Screening crystals of two elements for a target density

Which of 10 crystals of two elements has a density of 8.40 g/cm³, within 0.20 g/cm³? The density is calculated for one candidate at a time with SOGGA in GPAW 26.7.0.

The mean atomic mass of each candidate is already known and is listed below.

```
candidate	structure	mean atomic mass (u)
MoTe2	P6_3/mmc	117.05
GaN	P6_3mc	41.87
MoSe2	P6_3/mmc	84.63
SnSe2	CdI2 type	92.22
CdS	wurtzite	72.23
MgB2	P6/mmm	15.31
HfTe2	CdI2 type	144.56
SiO2	I-42d	20.03
TaS2	CdI2 type	81.69
MoP	WC type	63.46
```

Earlier results for crystals of two elements show that those with a higher mean atomic mass mostly also have a higher density. This relation guides the choice of the next candidate.

The first candidate is MoP, with a density of 7.45 g/cm³. Since the value falls short of the target, the next candidate has a higher mean atomic mass. This is TaS2 (81.69 u), which yields 7.32 g/cm³. The result for TaS2 moved away from the target, contrary to the rule of thumb, so mean atomic mass is not all that matters. The search continues. Since the value falls short of the target, the next candidate has a higher mean atomic mass. This is SnSe2 (92.22 u), which yields 5.87 g/cm³. For SnSe2, the result departs from the target despite the trend, which indicates that factors other than mean atomic mass play a part. The search goes on. Being too low, the last result points to a higher mean atomic mass. HfTe2, with 144.56 u, is calculated next and gives 8.31 g/cm³. This crystal therefore meets the requirement, and the search concludes after four runs.